The aim is to find the pressure at which the density of ZnCl2 (R-3m) reaches 3.578 g/cm³, within 0.020 g/cm³. Calculations with PBE+D3(BJ) in VASP answer this. The available runs cover the settings 0, 0.5, 1 and 1.5 GPa. No other setting can be run.

The search begins at 0 GPa, which gives 3.550 g/cm³. The last result was too low. The correction follows from the fact that pressure raises the density. The next run was made at 1 GPa. This gave 3.690 g/cm³.

The target falls between the values obtained at 0 GPa and 1 GPa. A run at 0.5 GPa, which lies in between, gives 3.625 g/cm³. The target of 3.578 g/cm³ lies between the results for 0 GPa and 0.5 GPa. These two settings are neighbours among those available. Neither result lies within the tolerance. The closer of the two is 0 GPa, with 3.550 g/cm³. A straight line between the two results reaches the target at about 0.19 GPa.